For CaMgF4 (Cmmm), the aim is a minimum direct gap of 6.690 eV, within 0.005 eV. The strain along [100] under uniaxial stress is varied, and each setting is calculated with PBEsol in Quantum ESPRESSO 7.5. Calculations are available only at 0, +1.2, +2.4 and +3.6 %.

The initial run is made at 0 % and gives 6.745 eV. The first run used an extreme setting, and its value was too high. Only settings on one side therefore remain. The next run uses +1.2 %. It gives 6.719 eV. Fitting a straight line through the last two runs suggests about +2.5 %. At +2.4 %, the nearest available setting, the value is 6.687 eV. This meets the target of 6.690 eV within the tolerance. Three runs were needed in total.